# Matching a target electron affinity within a set of films with (100) faces that contain oxygen

Which of 10 films with (100) faces that contain oxygen has an electron affinity of 3.07 eV, to within 0.10 eV? To answer this, the electron affinity is calculated candidate by candidate with PBE, using CP2K 2026.2. For each candidate, the band gap is already known from previous calculations, as the table shows.

| candidate | crystal structure | film | band gap (eV) |
|---|---|---|---|
| Sr2HfTiO6(100) | I4/m | 11.3 Å | 2.978 |
| TiO2(100) | Pbcn | 6.8 Å | 2.468 |
| Mg3Zn2Cd3O8(100) | – | 8 Å, Cd at the surface | 0.700 |
| Mg3ZnO4(100) | – | 8 Å, Mg at the surface | 2.275 |
| GeO2(100) | rutile | 11.1 Å | 1.557 |
| Zn3SO2(100) | Imm2 | 3.5 Å | 2.530 |
| Sr2ZrTiO6(100) | I4/m | 5.7 Å | 3.528 |
| MgSiO3(100) | C2/m | 6.3 Å | 4.836 |
| NbNO(100) | I4_1md | 3.9 Å | 1.835 |
| Zr3S2O4(100) | – | 7 Å, S at the surface | 1.403 |

Since earlier results for films with (100) faces that contain oxygen show a smaller electron affinity mostly accompanying a larger band gap, this relation serves as a guide in the search. The search starts with Mg3Zn2Cd3O8(100), whose electron affinity is calculated to be 3.90 eV. Since the result lies above the target, we turn to a crystal with a larger band gap, namely Zr3S2O4(100) at 1.403 eV. It gives 5.26 eV. The result for Zr3S2O4(100) moved away from the target, contrary to the rule of thumb, so the band gap is evidently not the only factor. The search continues nonetheless. Because the last result is too high, we move to Sr2HfTiO6(100), whose band gap of 2.978 eV is larger. The calculation yields 3.10 eV. The crystal therefore matches the target within the tolerance and is the one the search was looking for.